We want the electron affinity of Si (P6_3/mmc) to be 3.317 eV, within 0.040 eV. The question is which thickness of a hydrogen-capped film with (11-20) faces gives this. Calculations with PBEsol in VASP 6.6.1 answer it. The runs can be done at 3.8, 5.7, 7.7 and 9.6 Å. No other settings are possible.

The first setting is 3.8 Å. The value there is 2.654 eV.

Since the first run sits at the end of the range and gives a value that is too low, only one direction is open. We try 7.7 Å. This gives 3.305 eV.

This value is close enough to the target of 3.317 eV. The search stops here.